### Screening of crystals that contain lead for band gap

The search seeks, among 14 crystals that contain lead, one with a band gap of 0.39 eV to within 0.07 eV, calculating each candidate in turn with PBE in PySCF. The calculations use structures relaxed earlier with PBEsol.

The candidates, with their known mean atomic mass:

| candidate | structure | mean atomic mass (u) |
|---|---|---|
| SrZrTiPbO6 | P4mm | 53.0 |
| PbTiO3 | Amm2 | 60.6 |
| Pb3Te2Se | I4/mmm | 159.3 |
| Cs2GePbCl6 | Fm-3m | 75.8 |
| SiGe2Pb | P3m1 | 95.1 |
| Tl2PbO3 | Cmcm | 110.7 |
| Pb2TeS | R-3m | 143.5 |
| SrHf2PbSe6 | Amm2 | 112.6 |
| CsPbCl3 | Pnma | 89.3 |
| Sn3PbSe4 | Pm-3m | 109.9 |
| SiPb | I-4m2 | 117.6 |
| Cs2Pb2Br3Cl3 | R-3m | 102.6 |
| RbPbI2Br | P4/mmm | 125.3 |
| BaPb3Te4 | Pm-3m | 158.7 |

For crystals that contain lead, earlier results indicate that the band gap mostly falls as the mean atomic mass rises: a higher mean atomic mass usually means a smaller band gap. This informs the selection.

For Cs2Pb2Br3Cl3, the first candidate, the band gap comes out as 1.57 eV. The value is too high. Pb2TeS is calculated next, because its mean atomic mass of 143.5 u is higher. The result is 0.48 eV. From the last two results, a linear estimate gives a mean atomic mass of about 146.9 u. The closest candidate left is BaPb3Te4 (158.7 u), which gives 0.71 eV. The value for BaPb3Te4 runs against the expected trend, and mean atomic mass alone does not determine the outcome. To lower the result, Pb3Te2Se, with a higher mean atomic mass of 159.3 u, is calculated next: 0.39 eV. This crystal meets the criterion, and the search concludes after four runs.